**Finding the biaxial strain in the (001) plane at which RbTl2Bi (Heusler) reaches a target Fermi velocity**

At which biaxial strain in the (001) plane the Fermi velocity of RbTl2Bi (Heusler) comes to 5.637 ×10⁵ m/s, within 0.009 ×10⁵ m/s, is settled here by calculations with PBE in FLEUR. Within this work, runs are possible at -0.8, 0, +0.8 and +1.6 % and at no other settings.

At +0.8 %, the first run yields 5.578 ×10⁵ m/s. One run does not reveal in which direction a higher value lies, so a second run is made at +1.6 %. The result is 5.502 ×10⁵ m/s. Drawing a straight line through the last two results puts the target at about +0.18 %, so the next run is at 0 %, the nearest setting available. It gives 5.636 ×10⁵ m/s. Here the tolerance is met, and the search stops after three runs in total.